Finding the number of layers that gives PtS2 (CdI2 type) the wanted minimum direct gap

For PtS2 (CdI2 type), I look for the number of layers that brings the minimum direct gap to 1.067 eV, with a tolerance of 0.050 eV. Each run is an LDA calculation in PySCF 2.15.1. For the structures themselves I relied on a prior relaxation with PBE+D3(BJ). For this question, I am limited to 1, 2, 3 and 5 layers.

I begin at 5 layers, which gives 0.869 eV. Since I began at an extreme setting and the value was too low, every remaining candidate lies on one side of it. I therefore move to 2 layers and obtain 1.186 eV. Somewhere between 2 layers and 5 layers the target must be reached, so I run 3 layers next. The result is 1.068 eV. With this I have reached 1.067 eV within the tolerance, after three runs in all.